This entry searches for the biaxial strain in the (0001) plane at which CaSnBi2O6 (R-3) has a mean nearest-neighbour distance of 2.1746 Å, within 0.0006 Å. All runs use MACE-MPA-0+D3(BJ) in MACE. Runs are available only at -1.5, -0.75, 0, +0.75 and +1.5 %.

At 0 %, the first run gives 2.1700 Å. The value so far is too low. Since stretching a crystal usually moves its atoms apart, the next setting is +0.75 %. It gives 2.1732 Å. The last step went the right way, but not far enough. The next run is at +1.5 %, further on. It gives 2.1764 Å. Result: no setting found. The target, 2.1746 Å, sits between the values for the neighbouring settings +0.75 % and +1.5 %. +0.75 % is nearest with 2.1732 Å. A linear estimate places 2.1746 Å at about +1.08 %.